Strain along [001] under uniaxial stress required for a target volume per atom in GaTlTe2 (I4/mcm)

The target is a volume per atom of 29.280 Å³ for GaTlTe2 (I4/mcm), within 0.020 Å³, and the setting to be found is the strain along [001] under uniaxial stress. All runs use PBEsol in VASP 6.6.1. Only the settings -4.5, -3, -1.5 and 0 % can be used for the calculations.

At 0 %, the first calculation gives 29.466 Å³.

With the result too high, the choice of the next setting follows from the fact that stretching a crystal usually gives it more volume. Running -1.5 % gives 29.281 Å³.

With 29.281 Å³ at -1.5 %, the target of 29.280 Å³ is met after two runs.